Tuning the maximum zone-centre phonon frequency without LO shift of HgPbS2 (R-3m) by pressure

We searched for the pressure that brought the maximum zone-centre phonon frequency without LO shift of HgPbS2 (R-3m) to 270.97 cm⁻¹, to within 1.00 cm⁻¹, using LDA calculations in the unnamed code. Only a fixed set of settings was available for the simulations: 0, 2, 4, 6 and 8 GPa.

A first calculation at 0 GPa yielded 242.39 cm⁻¹. The first run had used the setting at one end of the range, and its value came out too low. That left only settings on one side, so the next run used 2 GPa, which gave 250.88 cm⁻¹. Fitting a straight line to the last two runs gave an estimate of about 6.7 GPa. The closest available setting was 6 GPa, and it yielded 266.50 cm⁻¹. Drawing a straight line through the two latest results suggested about 7.1 GPa. The nearest setting, 8 GPa, gave 271.52 cm⁻¹. This matched 270.97 cm⁻¹ closely enough, and the search was complete.